Searching among crystals of space group R3m that contain nitrogen for a target elastic constant C44

We search 8 crystals of space group R3m that contain nitrogen for one whose elastic constant C44 equals 67.90 GPa within 3.00 GPa. Each candidate requires a calculation with PET-MAD-S 1.6, carried out in UPET 0.3.1.

The table below lists the formation energy of every candidate, taken from earlier calculations.

| candidate | formation energy (eV/atom) |
|---|---|
| HfTiSiN | -1.1720 |
| YAlGa2N4 | -0.8257 |
| ZrHfN2 | -1.6559 |
| YSc2AlN4 | -1.8645 |
| ScAl2InN4 | -1.1657 |
| InAlN2 | -0.7595 |
| HfTi3CN3 | -1.7571 |
| In4Sb2PN | 0.0117 |

In earlier results for crystals of space group R3m that contain nitrogen, the formation energy and the elastic constant C44 mostly move in opposite directions: a higher formation energy goes with a lower elastic constant C44. This is used to select the next candidate.

The search opens with HfTi3CN3. Its elastic constant C44 is 184.06 GPa.

The result exceeds the target. The next candidate therefore has a higher formation energy: InAlN2 (-0.7595 eV/atom), which gives 68.06 GPa.

Since this is within the tolerance, this crystal is the one that was looked for.